Finding the pressure that gives RuO2 (rutile) a prescribed lattice parameter c

At what pressure does the lattice parameter c of RuO2 (rutile) come to 3.0975 Å? A result within 0.0006 Å is accepted, and each run is made with PET-OMAD-S in UPET 0.3.1. It is assumed that runs are possible at 0, 1.5, 3 and 6 GPa and at no other settings.

A first run is made at 0 GPa, and a value of 3.1007 Å is obtained. The next setting is fixed by the observation that pressure usually shortens the lattice parameters. As the present value is too high, the run is made at 3 GPa. It gives 3.0948 Å. Drawing a straight line through the two most recent results places the target at about 1.6 GPa. The calculation is carried out at 1.5 GPa, the setting closest to this, giving 3.0977 Å. This value is accepted, as it lies within the tolerance of the target.